Step by step: choosing the strain along [001] under uniaxial stress for a wanted minimum direct gap in Si3GeO8 (C2/m)

In this example we wanted to know at which strain along [001] under uniaxial stress the minimum direct gap of Si3GeO8 (C2/m) reached 6.17 eV, within 0.01 eV. We answered this with HSE06@PBE calculations in GPAW. We did not relax the structures in this step. They had already been relaxed with LDA. We restricted ourselves to -1, 0, +1 and +2 %, because no calculations could be carried out at any other setting.

At +1 %, the first calculation gave 6.19 eV.

That was too high. To learn which way the value changed, we ran a second calculation at +2 %, which gave 6.17 eV.

Since this was close enough to the target of 6.17 eV, no further runs were needed.